Aim of this experiment: find the strain along [001] under uniaxial stress that brings the mean nearest-neighbour distance of MnIrSb (half-Heusler) to 2.6161 Å (tolerance 0.0005 Å). Method: PBEsol, as implemented in VASP. No settings other than -2.4, -1.2, 0, +1.2 and +2.4 % can be used for a run.

The first run, at 0 %, gives 2.6111 Å. Known from physics: stretching a crystal usually moves its atoms apart. With the current value too low, the search moves to +2.4 % and obtains 2.6164 Å. This lies within the tolerance around the target of 2.6161 Å, so the search ends after two runs.